Among 10 crystals that contain gallium, one with a band gap within 0.2 eV of 3.9 eV is sought. Calculations are performed with MVS in VASP 6.6.1 for a single candidate at a time. All structures were first relaxed using r2SCAN, and the present calculations were performed on these relaxed structures. The mean atomic mass of each candidate is already known and is listed below.

| candidate | structure | mean atomic mass (u) |
|---|---|---|
| Ga2CoNi | P4mm | 64.27 |
| AlGaCu2S4 | I-42m | 44.00 |
| GaAlP2 | Pmn2_1 | 39.66 |
| NaGaS2 | I-42d | 39.21 |
| GaAl3N4 | P-43m | 25.84 |
| GaInAg2S4 | I-42m | 66.07 |
| Al2GaIn2P5 | R3m | 50.82 |
| Zr3Ga | Cu3Au type | 85.85 |
| GaFe3 | Cu3Au type | 59.31 |
| Al2GaIn2Sb5 | R3m | 96.21 |

Among crystals that contain gallium, a higher mean atomic mass has in earlier results mostly gone with a smaller band gap, and the selection is guided accordingly.

1. The search begins with GaInAg2S4, which gives 1.4 eV.
2. This is too low, so a crystal with a lower mean atomic mass is taken next. The choice is GaAl3N4, with a mean atomic mass of 25.84 u, and it gives 4.1 eV.

Accordingly, this is the crystal sought, and the search is concluded.